Searching crystals that contain oxygen for a chosen density of states near the Fermi level

The task is to find which of 10 crystals that contain oxygen comes to a density of states near the Fermi level of 0.25 states/eV per atom, allowing 0.01 states/eV per atom. The candidates are calculated with revTPSS in VASP, one at a time. Before these calculations, the crystal structures were relaxed with LDA, which is another method. For every candidate, the mean atomic mass is already available, as shown below.

| candidate | mean atomic mass (u) |
|---|---|
| NiHgPd2O4 (C2/m) | 67.01 |
| WSiO4 (Cmmm) | 45.99 |
| CdCuSn2O4 (Pm) | 59.67 |
| GaAgSeO (R3m) | 68.14 |
| GaAgSO (R3m) | 56.41 |
| CoHgPd2O4 (C2/m) | 67.04 |
| GaAgTeO (R3m) | 80.30 |
| SrNbSeO2 (P4/mmm) | 58.30 |
| IrWO4 (Cmmm) | 73.34 |
| TiNbPb2O6 (P4/mmm) | 65.12 |

The choice of candidates was guided by a trend seen in earlier results for crystals that contain oxygen: those with a higher mean atomic mass mostly have a higher density of states near the Fermi level.

1. CdCuSn2O4 is calculated first, with a result of 0.14 states/eV per atom.
2. The result lies below the target, so GaAgSeO is tried next, as its mean atomic mass is higher (68.14 u). It gives 0.22 states/eV per atom.
3. A linear estimate points to a mean atomic mass of about 71.32 u. Among the remaining crystals, IrWO4 is closest (73.34 u). For it, 0.26 states/eV per atom is found.

With this value inside the tolerance, this crystal is the one that was looked for.